We want to find the strain along [100] under uniaxial stress that brings the volume per atom of Na3V6N11 (P4bm) to 14.297 Å³, with a tolerance of 0.008 Å³, using PET-OMat-S calculations in UPET. Runs are available only at -3, -2, -1 and 0 %, and no intermediate settings may be used.

Our first run is made at -2 %, and it gives 14.248 Å³.

At this stage the value is too low. It is known that stretching a crystal usually gives it more volume, and so the setting 0 % should bring the value closer to the target. The run gives 14.348 Å³.

If the last two results are joined by a straight line, the target falls at about -1.0 %. We calculate at -1 %, the available setting nearest to it, and get 14.299 Å³.

The result lies within the tolerance, and the search for 14.297 Å³ is complete after three runs.